Calculations with PBE in CP2K 2026.2 determine at which pressure the change in volume per atom of InSb (zinc blende) reaches −13.8 %, to within 0.5 %. No setting other than 2, 4, 6 and 8 GPa can be run.

At 2 GPa, the first run yields −4.7 %. An extreme setting was tried first and returned a value above the target. The search continues on the one side left, with 4 GPa, which gives −8.4 %. The linear estimate from the last two runs is about 6.9 GPa. The closest setting available is 6 GPa, which gives −11.6 %. By a linear estimate the target lies at about 7.4 GPa. The run at 8 GPa, the nearest setting, gives −14.1 %. The value falls within the tolerance, and no further runs are needed.